Required pressure for a given volume per atom of Al3BN4 (P3m1)

This memo records a search for the pressure at which Al3BN4 (P3m1) reaches a volume per atom of 9.443 Å³, give or take 0.010 Å³. All runs use PET-OMat-S in UPET 0.3.1. Runs are available only at 0, 2, 4 and 6 GPa.

Starting point: 0 GPa, with a result of 9.533 Å³. The value so far is too high. Since pressure lowers the volume per atom, I moved to 2 GPa, which gave 9.445 Å³. The result is within tolerance of the target, so no further runs are needed. Total: two runs.